Screening of crystals that contain germanium for a given effective hole mass

Which of 11 crystals that contain germanium has an effective hole mass of 1.93 mₑ, within 0.07 mₑ? Candidates are run in turn with r2SCAN in the unnamed code.

For each candidate, the band gap from earlier calculations is as follows.

| candidate | band gap (eV) |
|---|---|
| Mg2GeSnS6 (R3) | 1.514 |
| NbAlSiGeO8 (I-4m2) | 3.788 |
| GeO2 (Pbcn) | 2.813 |
| YNbSiGeS8 (I-4m2) | 0.845 |
| Mg2Ge2Sb3P (C2) | 0.921 |
| Mg2SiGeN4 (P2_1) | 4.056 |
| ZnAu2GeTe2Se2 (P1) | 1.354 |
| HfGeO4 (Pmn2_1) | 2.818 |
| Ge3C5 (P-43m) | 1.328 |
| ZrGe2O6 (P-31m) | 4.143 |
| Mg4SiGeO8 (F-43m) | 4.819 |

Earlier results for crystals that contain germanium show that those with a larger band gap mostly have a larger effective hole mass. This guides the choice of candidates.

First candidate: Mg4SiGeO8. Calculated effective hole mass: 2.16 mₑ.

The result is too high. ZrGe2O6, with a smaller band gap (4.143 eV), follows and gives 1.92 mₑ.

The value agrees with 1.93 mₑ within tolerance, which identifies this crystal as the one being searched for.